The question considered here is which of 12 crystals that contain gallium reaches an effective electron mass of 0.22 mₑ to within 0.02 mₑ. Calculations in Quantum ESPRESSO with PBE address it, candidate by candidate.

Values of the band gap, obtained in earlier calculations, are available for all candidates and are given below.

| candidate | structure | band gap (eV) |
|---|---|---|
| Sc4Al2GaInO12 | R3 | 3.73 |
| GaIn2P3 | Cmc2_1 | 0.81 |
| Al5GaSb2As4 | P1 | 0.84 |
| Sc2AlGaIn2N6 | Pmm2 | 1.45 |
| AlGaBSb3 | C222_1 | 0.51 |
| LaGa2BiO6 | R32 | 2.39 |
| ScAl2Ga2N5 | P1 | 1.92 |
| ZnGa2Se4 | I-4 | 1.39 |
| Sc5Ga2InN8 | P1 | 1.45 |
| YGa3N4 | Pc | 1.74 |
| Al2GaAsP2 | Cm | 1.57 |
| ScGaO3 | R3c | 3.63 |

Earlier results for crystals that contain gallium show that those with a larger band gap mostly also have a larger effective electron mass. This tendency guides the choice of candidates here. The first candidate is Sc4Al2GaInO12, with an effective electron mass of 0.50 mₑ. To lower the result, a candidate with a smaller band gap is selected, namely ScAl2Ga2N5 (1.92 eV). It yields 0.41 mₑ. The result is above the target, which points to a crystal with a smaller band gap. For GaIn2P3, with a band gap of 0.81 eV, the value obtained is 0.06 mₑ. A straight line through the last two results places the target at a band gap of about 1.32 eV. Of the remaining candidates, ZnGa2Se4 comes nearest, with 1.39 eV, and it gives 0.13 mₑ. To raise the result, a candidate with a larger band gap is selected, namely YGa3N4 (1.74 eV). It yields 0.21 mₑ. This crystal is therefore the one that was sought, and the search ends after five runs.